## Setting the minimum direct gap of BN (zinc blende) through control of thickness of a film with (110) faces

For BN (zinc blende), the thickness of a film with (110) faces is sought at which the minimum direct gap comes to 0.715 eV, with a tolerance of 0.100 eV. Each run uses PBE as implemented in GPAW. The available runs are restricted to the settings 3.8, 6.4, 9 and 11.5 Å.

The first run, at 9 Å, gives 2.713 eV. The value is too high, but one run alone does not indicate the direction of change, so a second run follows at 3.8 Å, giving 0.680 eV. This meets the target within the tolerance, and the search is concluded.